## Finding the share of Sn replaced by Ge that gives Sn3N4 (P6_3/m) a target formation energy

At what share of Sn replaced by Ge does the formation energy of Sn3N4 (P6_3/m) come to −0.1120 eV/atom, within 0.0200 eV/atom? To find out, we ran PET-OMat-S+D3(BJ) calculations in UPET at several settings. The calculations can only be carried out at 0, 33.3, 66.7, 83.3 and 100 %, so the answer has to come from among these settings.

The first run, at 33.3 %, gives 0.0707 eV/atom.

This is too high, and a single run does not tell us which way to go, so a second run is made at 66.7 %. It gives −0.0494 eV/atom.

From a straight line through the previous two points, the target should lie at roughly 84 %. Running at the nearest setting, 83.3 %, gives −0.1058 eV/atom.

This meets the tolerance, and the search is finished.

The runs discussed so far are summarised below, from first to last.

```
share replaced (%)  formation energy (eV/atom)
33.3                                    0.0707
66.7                                   −0.0494
83.3                                   −0.1058
```